### Finding the biaxial strain in the (001) plane that gives MnBiS2Cl (C2/m) a target mean nearest-neighbour distance

Calculations with PBEsol in SIESTA are used to find out at which biaxial strain in the (001) plane the mean nearest-neighbour distance of MnBiS2Cl (C2/m) equals 2.559 Å, to within 0.001 Å. Only the settings 0, +1, +2 and +3 % can be computed.

Starting at +3 %, the calculation returns 2.565 Å. Because stretching a crystal usually moves its atoms apart, and the value so far is too high, the workflow moves to +2 %. This run gives 2.564 Å.

The last step helped without going far enough, so the search goes on to +1 %. There the result is 2.559 Å. That is close enough to the target of 2.559 Å, and the search stops after three runs.

For reference, the following table gives each run in sequence, as it was performed.

```json
[
  {"strain (%)": 3, "mean nearest-neighbour distance (Å)": 2.565},
  {"strain (%)": 2, "mean nearest-neighbour distance (Å)": 2.564},
  {"strain (%)": 1, "mean nearest-neighbour distance (Å)": 2.559}
]
```